We wish to determine the strain along [100] under uniaxial stress for which AlGa6InN8 (Cm) has a band gap of 2.740 eV, allowing a tolerance of 0.020 eV. Each trial is a calculation with HSE06@PBE, carried out in GPAW. Before these calculations, the structures were relaxed with a different method, PBEsol. Runs may be carried out at -3, -1.5, 0, +1.5 and +3 %, and at no other settings.

We begin at +3 %, which yields 2.499 eV.

The first run was placed at one end of the range of settings, and its result came out too low. Only settings on one side are left to try, so the search moves to +1.5 %, which gives 2.627 eV.

From a linear estimate based on the last two runs, the target should be reached at about +0.2 %. The run at 0 %, the nearest possible setting, gives 2.744 eV.

The value 2.744 eV, found at 0 %, satisfies the condition, and the search is complete after three runs.